The aim is to find the biaxial strain in the (110) plane at which the minimum direct gap of K2SnBr6 (Fm-3m) reaches 2.61 eV, within 0.01 eV. This is determined with GLLB-SC calculations in GPAW. Before the calculations, the structures were relaxed using PBE. Runs are available at -1.5, -1, -0.5 and 0 % and at no intermediate or further settings.

The first run, at 0 %, gives 2.71 eV. With the first run at the edge of the range giving too high a value, the search could only move in one direction. −0.5 % was therefore used next and gave 2.68 eV. A straight line through the last two runs reaches the target at about −1.67 %. The nearest available setting is −1.5 %, which gives 2.62 eV. The result is within the tolerance, which ends the search. In total, three runs were needed.